Target: a density of 3.397 g/cm³ (within 0.006 g/cm³) for Na3TaH6O7 (R3). The biaxial strain in the (0001) plane is varied and each setting is calculated with PBE in Quantum ESPRESSO. The entries for this crystal cover 0, +0.8, +1.6 and +2.4 % and no other settings.

The search begins at 0 % with a result of 3.482 g/cm³. The value so far is too high. Since stretching a crystal usually lowers its density, the next run uses +1.6 %, which gives 3.397 g/cm³. This value is close enough to 3.397 g/cm³, so no further runs are needed. Total: two runs.